Among 15 films with (110) faces, one with an electron affinity of 4.24 eV to within 0.10 eV is sought. Each candidate in turn is calculated with r2SCAN in VASP 6.6.1. Earlier calculations give the band gap of each candidate, as listed below.

| candidate | crystal structure | film | band gap (eV) |
|---|---|---|---|
| GaSb(110) | zinc blende | 6.5 Å | 0.2 |
| CsYHgSe3(110) | Cmcm | 8.1 Å | 2.6 |
| HgTe(110) | zinc blende | 11.5 Å | 0.6 |
| CuInS2(110) | I-42d | 3.9 Å | 1.8 |
| AgGaS2(110) | I-42d | 10.0 Å | 2.1 |
| Ba2MgSO6(110) | Fm-3m | 11.0 Å | 1.7 |
| HfO2(110) | I4_1/amd | 7.0 Å | 4.0 |
| RbNaF2(110) | P4/mmm | 10.6 Å | 5.3 |
| TiO2(110) | I4_1/amd | 5.3 Å | 3.3 |
| Cd2SeS(110) | – | 9 Å, S at the surface | 1.8 |
| ZnCdO2(110) | P4/mmm | 9.0 Å | 0.3 |
| SnC(110) | zinc blende | 5.4 Å, H-capped | 2.6 |
| InCuSe2(110) | I-42d | 8.1 Å | 0.9 |
| KCl(110) | CsCl type | 10.6 Å | 5.1 |
| HfNiGe(110) | half-Heusler | 8.2 Å | 0.2 |

Earlier results for films with (110) faces show that those with a larger band gap mostly have a smaller electron affinity. This relation guides the choice among the candidates.

1. The calculation for the first candidate, ZnCdO2(110), yields 4.40 eV.
2. Since the value is too high, HgTe(110) is chosen next for its larger band gap of 0.6 eV. It yields 4.45 eV.
3. The value for HgTe(110) departs from the target, which the rule of thumb did not predict. The band gap is thus not all that counts, and the search proceeds. To bring the value down, a crystal with a larger band gap is needed. InCuSe2(110), with 0.9 eV, gives 4.26 eV.

The value matches 4.24 eV within the tolerance, so this is the crystal sought.